### Screening crystals that contain magnesium for a specified formation energy

Among 14 crystals that contain magnesium, we seek a formation energy of -2.055 eV/atom, allowing a deviation of 0.090 eV/atom. Calculations with r2SCAN in VASP proceed one candidate at a time.

The following table gives, for every candidate, the mean nearest-neighbour distance known from earlier calculations.

<table>
<tr><th>candidate</th><th>structure</th><th>mean nearest-neighbour distance (Å)</th></tr>
<tr><td>Mg2ZnCd5O8</td><td>Cm</td><td>2.039</td></tr>
<tr><td>MgZnSn4O10</td><td>Amm2</td><td>2.012</td></tr>
<tr><td>MgSiO3</td><td>R32</td><td>1.836</td></tr>
<tr><td>MgSiSbAs</td><td>I2_12_12_1</td><td>2.502</td></tr>
<tr><td>MgGeO3</td><td>Pnma</td><td>1.920</td></tr>
<tr><td>Mg4IBr7</td><td>Cm</td><td>2.657</td></tr>
<tr><td>MgGeAsP</td><td>P-4</td><td>2.422</td></tr>
<tr><td>MgHgSe2</td><td>P-4m2</td><td>2.599</td></tr>
<tr><td>K2MgC2O6</td><td>R-3m</td><td>1.627</td></tr>
<tr><td>Mg2NF</td><td>P-3m1</td><td>2.183</td></tr>
<tr><td>Mg2Bi</td><td>P6/mmm</td><td>3.098</td></tr>
<tr><td>Mg2Zn5CdO8</td><td>Cm</td><td>1.982</td></tr>
<tr><td>Y2Mg3Ag5</td><td>Amm2</td><td>2.750</td></tr>
<tr><td>Mg2ZnCdS4</td><td>Cm</td><td>2.404</td></tr>
</table>

For crystals that contain magnesium, previous results indicate that mean nearest-neighbour distance and formation energy mostly rise together, so that a larger mean nearest-neighbour distance points to a higher formation energy. This serves as a guide in the search.

The search starts with Mg2ZnCdS4. Its formation energy is -1.264 eV/atom.

This result is too high, so we turn to a crystal with a smaller mean nearest-neighbour distance: Mg2ZnCd5O8, whose mean nearest-neighbour distance is 2.039 Å. It gives -1.666 eV/atom.

From a linear estimate through the last two points, the target requires a mean nearest-neighbour distance near 1.686 Å. The nearest remaining candidate is K2MgC2O6, at 1.627 Å, which gives -2.093 eV/atom.

The search ends with K2MgC2O6, whose value of -2.093 eV/atom matches the target.